A maximum zone-centre phonon frequency without LO shift of 264.55 cm⁻¹, to within 20.00 cm⁻¹, is wanted from among 10 crystals of three elements. The maximum zone-centre phonon frequency without LO shift is worked out in MACE 0.3.16 with MACE-MPA-0+D3(BJ), one crystal at a time. The table lists the mean atomic mass of each candidate, which is already known.

```
candidate  structure  mean atomic mass (u)
Li8SnO6       P6_3cm                    18
In8As5P3          P2                    87
Al8Se7S           Cm                    50
BaGeO3           R32                    52
Zn4TeSe3         R3m                    78
In4Se3S           Cm                    91
Zn4TeSe3          Cm                    78
GaCuSe2        I-42d                    73
Zr5SiN8         R-3m                    43
MgZn5O6           R3                    37
```

Earlier results suggest a rule for crystals of three elements. Those with a higher mean atomic mass mostly show a lower maximum zone-centre phonon frequency without LO shift, and the next candidate is picked accordingly.

Zr5SiN8 is calculated first and gives 670.82 cm⁻¹. Since the value is too high, In4Se3S is chosen for its higher mean atomic mass of 91 u. Its result is 268.88 cm⁻¹. That result meets the target of 264.55 cm⁻¹, and the search stops after two runs.